The mean nearest-neighbour distance of Ba2ZrHfO6 (P4/mmm) is to be brought to 2.245 Å, within 0.002 Å, by varying the biaxial strain in the (110) plane. Each run is a PBEsol calculation in Quantum ESPRESSO 7.5. The accessible settings are limited to -2.4, -1.6, -0.8 and 0 %.

Starting at 0 %, the result is 2.256 Å.

-0.8 % is chosen next, because the value is too high and stretching a crystal usually moves its atoms apart. It gives 2.245 Å.

This matches the target of 2.245 Å within the tolerance, so the search ends after two runs.